Here we search for the biaxial strain in the (001) plane that brings the mean nearest-neighbour distance of MnCo2Si (Heusler) to 2.4335 Å within 0.0020 Å, using TM in VASP. Our choice is restricted to -2.4, -1.2, 0, +1.2 and +2.4 %, because these are the only settings at which a run can be done.

The first run, at −2.4 %, gives 2.3969 Å. The value so far is too low. Since stretching a crystal usually moves its atoms apart, the next run uses 0 %, which gives 2.4124 Å. Fitting a straight line through the last two results gives about +3.3 %. The next run is at +2.4 %, as close as we can get, and it gives 2.4323 Å. Since this lies within the tolerance, we stop here.